We look for the biaxial strain in the (11-20) plane that brings the band gap of Sc3Al2N5 (R-3m) to 0.26 eV, allowing a deviation of 0.01 eV. The runs are PBE calculations carried out in VASP. Here the available settings are -1, 0, +1 and +2 %, and results exist for no others.

The search opens with a run at +1 %, which gives 0.34 eV. That lies above the target. To learn which way to move, we add a run at +2 %, which gives 0.35 eV.

The value moved away from the target. A run on the other side, at 0 %, gives 0.31 eV. This moved towards the target but fell short, so we go further, to -1 %, and obtain 0.26 eV. This is within the tolerance, so the search ends here after four runs.